Among 8 crystals of two elements, which has a bulk modulus of 57 GPa, within 4 GPa? To find out, we calculated the bulk modulus of one candidate at a time with LDA in CP2K 2026.2. Earlier calculations give the mean nearest-neighbour distance of every candidate. These values are collected in the table below.

| candidate | mean nearest-neighbour distance (Å) |
|---|---|
| GeSn (wurtzite) | 2.6014 |
| SiO2 (R32) | 1.6086 |
| InTe (C2/m) | 2.8408 |
| BN (P6_3/mmc) | 1.4374 |
| InBr (Cmcm) | 2.9624 |
| CuSe (zinc blende) | 2.3297 |
| ZrN (rock salt) | 2.2609 |
| BP (R3m) | 1.8359 |

Among crystals of two elements, a larger mean nearest-neighbour distance mostly goes with a lower bulk modulus, according to earlier results. This guides which candidate to try next.

1. The first candidate is ZrN, whose bulk modulus comes out as 288 GPa.
2. The value lies above the target. A crystal with a larger mean nearest-neighbour distance is therefore next: InBr, whose mean nearest-neighbour distance is 2.9624 Å. It gives 27 GPa.
3. The linear estimate based on the last two results is a mean nearest-neighbour distance of about 2.8818 Å. We therefore calculated InTe, whose mean nearest-neighbour distance of 2.8408 Å is the closest among those left, and obtained 30 GPa.
4. The result falls short of the target, which points to a crystal with a smaller mean nearest-neighbour distance. For GeSn, with 2.6014 Å, the value is 56 GPa.

This crystal satisfies the target of 57 GPa, which ends the search.